This section describes a search: at which strain along [110] under uniaxial stress does the volume per atom of Sr2TiNbO6 (P4/mmm) come to 12.633 Å³, within 0.009 Å³? The calculations were done with r2SCAN, using VASP. Keep in mind that calculations can be run only at 0, +0.8, +1.6 and +2.4 %, so the answer has to be one of these settings.

The search begins at 0 %, with a result of 12.611 Å³. The result so far is too low, and stretching a crystal usually gives it more volume. On that basis the search continues with +0.8 %, which returns 12.657 Å³. Neither 0 % nor +0.8 % gives a result within the tolerance, although the target of 12.633 Å³ lies between them and they are adjacent among the available settings. The closer of the two is 0 %, with 12.611 Å³. Drawing a straight line between their results gives an estimate of about +0.38 % for the target.